### Finding the biaxial strain in the (111) plane that sets the volume per atom of CdS (zinc blende)

For CdS (zinc blende), the biaxial strain in the (111) plane is varied until the volume per atom lies within 0.04 Å³ of 24.54 Å³. The volume per atom at each setting is calculated with Stillinger-Weber in LAMMPS 22 Jul 2025. Runs are available only at -2.25, -1.5, -0.75 and 0 %.

Run 1 at 0 %: 24.83 Å³.
The last result is too high. Given that stretching a crystal usually gives it more volume, the search continues with -0.75 %. The result there is 24.55 Å³.
This meets the target of 24.54 Å³ within the allowed deviation. No further runs are needed.